## A target Drude plasma energy among crystals of space group Cmm2

Which of 9 crystals of space group Cmm2 has a Drude plasma energy of 4.40 eV, within 0.10 eV? To find out, we calculate the Drude plasma energy with PBEsol in the unnamed plane-wave code for one candidate after another. The table below lists the volume per atom of each candidate, taken from earlier calculations.

```
candidate,volume per atom (Å³)
TiTaMo2,16.02
TiTaW2,16.21
TaNbW2,16.51
TaWMo2,15.92
TiNbSiGe,15.47
HfTiSiGe,16.24
TaNbMo2,16.36
TiVSiGe,14.07
TaAgW2,16.35
```

The choice is guided by what earlier results show for crystals of space group Cmm2: where the volume per atom is larger, the Drude plasma energy is mostly higher as well.

The search begins with TaNbMo2, and the result is 7.35 eV. Since the result exceeds the target, the next choice is TiVSiGe, whose volume per atom of 14.07 Å³ is smaller. It yields 4.40 eV. So this is the crystal that was looked for, and no further candidates need to be checked.